For BiClO (P4/nmm), the strain along [001] under uniaxial stress is varied until the electronic permittivity reaches 6.212 within 0.010. All runs use PBE+D3(BJ) in VASP. The set of permitted settings is limited to -2, -1, 0, +1 and +2 %.

The first run, at 0 %, gives 6.154. Too low, but a single run cannot show which way to move. The second run, at -2 %, yields 6.264.

The linear estimate from the last two runs is about -1.1 %. The run at -1 %, the closest available setting, gives 6.210. This value is close enough to the target, and the search stops here.